The task: find the share of Si replaced by Ga at which LaRu3Si2 (P6/mmm) has a lattice parameter a of 5.7936 Å, to within 0.0050 Å. Each run is a MACE-MPA-0 calculation in MACE 0.3.16. Only the settings 0, 8.33, 16.67 and 25 % are available for runs.

The search begins at 25 %, which gives 5.7299 Å.
The first result, taken at an end of the range, was too low. That leaves settings on one side only, so we go on with 8.33 %, which yields 5.8030 Å.
Since the target falls between the runs at 8.33 % and 25 %, the next run is at 16.67 %, in between: 5.7905 Å.
That is close enough to 5.7936 Å, so we stop.